Among 10 crystals that contain germanium, we look for a maximum atomic spin moment of 2.24 μB, with a tolerance of 0.08 μB. The maximum atomic spin moment is calculated with PBE in CP2K 2026.2, one crystal after another.

From earlier calculations, the candidates have the following mean nearest-neighbour distances.

<table>
<tr><th>candidate</th><th>structure</th><th>mean nearest-neighbour distance (Å)</th></tr>
<tr><td>Ca2VGeO6</td><td>P4/mmm</td><td>2.0510</td></tr>
<tr><td>TiCo6Ge6</td><td>P6/mmm</td><td>2.4563</td></tr>
<tr><td>Hf3Fe3GePb2</td><td>P-6</td><td>2.6198</td></tr>
<tr><td>CoGe2</td><td>CdI2 type</td><td>2.4311</td></tr>
<tr><td>Co2PtGe</td><td>Heusler</td><td>2.5756</td></tr>
<tr><td>Ti3Co3Si2Ge</td><td>P-62m</td><td>2.4208</td></tr>
<tr><td>CoIrSiGe</td><td>Pmm2</td><td>2.4078</td></tr>
<tr><td>VGe2Pb</td><td>R3m</td><td>2.6949</td></tr>
<tr><td>CoRuSiGe</td><td>P4mm</td><td>2.3941</td></tr>
<tr><td>Fe3Ge</td><td>P6_3/mmc</td><td>2.5184</td></tr>
</table>

In earlier results for crystals that contain germanium, a larger mean nearest-neighbour distance usually came with a larger maximum atomic spin moment. The search makes use of this. For Ti3Co3Si2Ge, the first candidate, the maximum atomic spin moment is 0.05 μB. We need a higher value, so we choose Hf3Fe3GePb2 with its larger mean nearest-neighbour distance of 2.6198 Å. It gives 2.22 μB. So this is the crystal that matches the target of 2.24 μB, and the search ends.